### Adjustment of share of Se replaced by S to meet a band gap specification for Ge2TeSe (single layer)

To find the share of Se replaced by S that brings the band gap of Ge2TeSe (single layer) to 0.92 eV (within 0.01 eV), a series of HSE06 calculations was run in VASP. Prior to the calculations, each structure was relaxed with PBEsol. Runs are available only at 0, 25, 50, 75 and 100 %.

The first run, at 100 %, gives 1.04 eV.

The first run used the setting at one end of the range, and its value came out too high. Only settings on one side remain, so 75 % is next. It gives 0.99 eV.

From the last two points, a linear estimate places the target at about 40 %. The run at 50 %, the closest setting, returns 0.96 eV.

A straight line through the last two runs reaches the target at about 17 %. The nearest available setting is 25 %, which gives 0.92 eV.

The result meets the target (0.92 eV) within tolerance. Search complete.